### Finding the strain along the line at right angles to a shortest lattice vector under uniaxial stress at which SnBiSbTe4 (single layer) reaches a target film height

The aim was to find the strain along the line at right angles to a shortest lattice vector under uniaxial stress that brings the film height of SnBiSbTe4 (single layer) to 11.04 Å, within a tolerance of 0.01 Å, on the basis of PET-OMat-S calculations carried out in UPET 0.3.1. Runs can be carried out only at 0, +1, +2 and +3 %, with no intermediate settings.

At 0 %, the initial run returns 11.13 Å.

With the first run placed at one end of the range of settings and its result too high, all remaining candidates lie on a single side. Among them, +1 % comes next, and it gives 11.09 Å.

A straight line through the last two runs reaches the target at about +2.2 %. The nearest available setting is +2 %, which gives 11.04 Å.

This agrees with the target of 11.04 Å within the tolerance, and the search therefore ends here.

The following table gathers the complete set of runs from the preceding discussion, ordered as they were made.

```
strain (%),height (Å)
0,11.13
1,11.09
2,11.04
```